The aim was to find the pressure at which the lattice parameter c of SiO2 (P3_221) reached 5.2420 Å, within 0.0100 Å. This was determined by calculations with non-SCC DFTB in DFTB+ 25.1. The runs were restricted to the following settings: 0, 1.5, 3 and 4.5 GPa.

Starting at 0 GPa, the calculation returned 5.3285 Å.

The value so far was too high. Since pressure usually shortens the lattice parameters, the next run used 3 GPa, which gave 5.1755 Å.

A straight line through the last two runs reached the target at about 1.7 GPa. The nearest available setting, 1.5 GPa, gave 5.2352 Å.

This lay within the tolerance, and no further settings were tried.